The goal is the biaxial strain in the (010) plane at which Ni2PdPtSi4 (Pm) has a mean nearest-neighbour distance of 2.334 Å, to within 0.001 Å. Each run uses PBE in VASP. The available settings are -3.6, -2.4, -1.2 and 0 %. No others can be computed.

A first calculation at -1.2 % gives 2.344 Å. So far the result is too high. We know that stretching a crystal usually moves its atoms apart. That points to -3.6 %, which gives 2.334 Å. This meets the target, 2.334 Å, within the tolerance. The search took two runs.